# Screening crystals that contain palladium for a target net spin moment per atom

Which of 14 crystals that contain palladium has a net spin moment per atom of 2.16 μB, to within 0.08 μB? To answer this, candidates are calculated one after another with AM05 in VASP. Structural relaxation was carried out beforehand with a different method, PBE. Earlier calculations provide the density of states near the Fermi level for every candidate, as given in the following table.

| candidate | DOS within 0.2 eV of the Fermi level (states/eV per atom) |
|---|---|
| Ni2Pd (Immm) | 1.75 |
| NiPdRu (Fmm2) | 1.75 |
| Fe3Pd (Cu3Au type) | 1.15 |
| MnPd (R-3m) | 0.73 |
| Mn2ZnPd (P4/mmm) | 0.65 |
| NiPd (C2/m) | 1.65 |
| CoPd (C2/m) | 1.23 |
| CoPd (R-3m) | 1.18 |
| Fe2CoPd (P4/mmm) | 0.75 |
| PdRuGe (P4/nmm) | 1.28 |
| FePd (R-3m) | 0.94 |
| Ni3Pd (P4/mmm) | 1.82 |
| NiPd (R-3m) | 1.73 |
| Fe2Co2NiPd (P4/mmm) | 0.98 |

Since earlier results for crystals that contain palladium show a smaller net spin moment per atom mostly where the density of states near the Fermi level is higher, the candidates are chosen with this in view.

1. Starting with CoPd (C2/m), one obtains a net spin moment per atom of 1.10 μB.
2. This is too low, so a crystal with a lower density of states near the Fermi level is taken next. The choice is MnPd, with a density of states near the Fermi level of 0.73 states/eV per atom, and it gives 2.14 μB.

It is thus the crystal that was sought, and the search ends here.